**Finding a crystal with a given band gap among films that contain scandium**

Among 9 films that contain scandium, we look for one with a band gap of 1.28 eV, within 0.07 eV. The band gap is calculated for one candidate at a time with PBE in the unnamed code.

For each of the candidates, the mean nearest-neighbour distance is known from previous calculations:

```
candidate,crystal structure,film,mean nearest-neighbour distance (Å)
Sc2Nb2AgAu(010),Cm,9.1 Å,2.77
YSc4N5(100),C2/m,9.4 Å,2.10
LaScTe(100),P4/nmm,4.4 Å,3.13
ScNbC2(11-20),R-3m,8.0 Å,2.17
ScAlIn2N4(010),Cm,3.4 Å,1.92
YScInN3(010),Imm2,9.5 Å,2.28
Sc2O3(0001),R-3c,9.6 Å,2.03
ScGaIn2N4(11-20),–,"7 Å, Ga at the surface",1.99
ScNb2VB4(010),Amm2,6.6 Å,2.04
```

Among films that contain scandium, a larger mean nearest-neighbour distance has mostly gone together with a smaller band gap in earlier results, and the search makes use of this. We start with LaScTe(100). Its band gap is 0.00 eV. The result is below the target. Turning to a crystal with a smaller mean nearest-neighbour distance, we pick Sc2Nb2AgAu(010) (2.77 Å) and get 0.00 eV. Since the value falls short, the search moves to YScInN3(010), whose mean nearest-neighbour distance of 2.28 Å is smaller. It gives 1.28 eV. With this, the target of 1.28 eV is met within the tolerance, and the search among the crystals is over.